**Search over pressure for a set mean nearest-neighbour distance of Ti2SiGe (Pmmm)**

The question is which pressure brings the mean nearest-neighbour distance of Ti2SiGe (Pmmm) to 2.59 Å, within 0.01 Å. Calculations with r2SCAN in the unnamed plane-wave code answer it. Runs are possible only at 0, 5, 10 and 20 GPa.

Run one is at 0 GPa. It gives 2.63 Å.

So far the result is too high. Since pressure usually brings the atoms closer together, the next setting is 5 GPa. It gave 2.61 Å.

The linear estimate from the last two runs is about 10.0 GPa. The closest setting on offer is 10 GPa. The result is 2.59 Å.

This is close enough to 2.59 Å. The search is complete.